At which biaxial strain in the (010) plane does MgGeN2 (P2_1/c) have a mean nearest-neighbour distance of 1.9546 Å? We accept a deviation of 0.0010 Å. The calculations use RPBE in VASP. Pick the setting from this list: -2, -1, 0, +1 and +2 %. Other values cannot be run.

First we calculate at -1 %. This gives 1.9432 Å. The current value is too low. Because stretching a crystal usually moves its atoms apart, the next setting is +1 %. This run gives 1.9550 Å. This lies within the tolerance. The search took two runs.